### Finding the pressure that gives ScAl2InN4 (P3m1) a target minimum optical phonon frequency

The question is at which pressure the minimum optical phonon frequency of ScAl2InN4 (P3m1) reaches 84.91 cm⁻¹, within 0.40 cm⁻¹. I answered it with PBE calculations in VASP 6.6.1. Only the following settings are available for the runs: 0, 3, 6 and 9 GPa.

Starting at 9 GPa, the run gives 76.38 cm⁻¹. Since the opening run sat at an extreme of the available settings and fell short, there is only one direction left to go. The next choice is therefore 3 GPa, which gives 82.43 cm⁻¹. The linear estimate through the last two runs is about 0.5 GPa. Running the nearest setting, 0 GPa, gives 84.92 cm⁻¹. That is within the tolerance, so the search stops here.